Using PySCF with RPBE, the band gap is calculated for one of 11 crystals that contain aluminium after another, until one comes within 0.1 eV of 0.4 eV. Each crystal structure had first been relaxed with r2SCAN, and these calculations build on that. The table below gives the known mean atomic mass for each candidate.

```
candidate,mean atomic mass (u)
Al2AsP (Ima2),40
Al2AsP (P-4m2),40
Al2AsP (R3m),40
YAlO3 (P3m1),33
AlAgTe2 (I-42d),98
SrTiAl2O6 (R32),29
Al2AsP (F-43m),40
AlIn3Ag4Te8 (C2),114
BaTiAl2O6 (R32),34
AlInAg2Te4 (I-4),108
LuY3Al2O9 (P31m),43
```

In earlier results for crystals that contain aluminium, the ones with a higher mean atomic mass mostly had a smaller band gap. This serves as a guide for the search. The first candidate is Al2AsP (R3m), and its band gap comes out as 1.5 eV. To bring the value down, a crystal with a higher mean atomic mass is needed. AlAgTe2, with a mean atomic mass of 98 u, gives 1.3 eV. Since the result is above the target, a crystal with a higher mean atomic mass comes next. AlIn3Ag4Te8, at 114 u, gives 0.4 eV. The result falls within the tolerance, so this crystal is the answer and no more candidates need checking.